## Determination of the share of Zr replaced by Ti that yields a prescribed volume per atom in LiZr (P4/nmm)

The aim is a volume per atom of 20.888 Å³ for LiZr (P4/nmm), with a tolerance of 0.100 Å³. The required share of Zr replaced by Ti is located by a series of PBEsol calculations in Quantum ESPRESSO 7.5. The settings considered here are restricted to 0, 25, 50, 75 and 100 %.

The first run, at 50 %, yields 19.601 Å³. The result falls short of the target. A second run, at 100 %, is needed to establish the direction, and it gives 18.084 Å³. From a straight line through the two most recent results, the target is expected at about 8 %. The run is made at 0 %, the nearest available setting, and gives 20.938 Å³. The result is therefore sufficiently close to the target of 20.888 Å³, and no further runs were needed.